Using UPET 0.3.1 with PET-OMat-S, we looked for the pressure at which Hf3N2O3 (Cmcm) attains a mean nearest-neighbour distance of 2.085 Å, accepting results within 0.001 Å. Runs are available at 0, 2, 4, 6 and 8 GPa and at no other settings.

Beginning at 0 GPa, we find 2.093 Å. The value so far is too high. Since pressure usually brings the atoms closer together, the next run moved to 2 GPa, which gave 2.085 Å. That result lies within the tolerance, and no further runs were needed. The search took two runs in total.